### A search of crystals that contain carbon for a given minimum direct gap

We look for a minimum direct gap of 2.058 eV, within 0.200 eV, among 8 crystals that contain carbon. Each candidate gets its own PBEsol calculation in the unnamed code. The table lists the formation energy of each candidate from earlier calculations.

| candidate | structure | formation energy (eV/atom) |
|---|---|---|
| GeC | zinc blende | 0.36 |
| Ca2C | antifluorite | 0.30 |
| Si3CO8 | P1 | −2.35 |
| Si7SnC8 | Pm | −0.08 |
| Al4C3 | R-3m | −0.11 |
| Li4HfCO6 | C2 | −2.23 |
| Ge2CO6 | C222 | −1.30 |
| CO2 | P6_322 | −0.79 |

We rely on a trend seen in crystals that contain carbon. There, the minimum direct gap is mostly smaller when the formation energy is higher. The trend applies only to crystals that contain carbon. We start with Si3CO8, which gives 5.851 eV. Above target. We move to a higher formation energy and calculate Al4C3, at −0.11 eV/atom. This gives 1.932 eV. The result matches the target within the tolerance. The search ends with this crystal after two runs.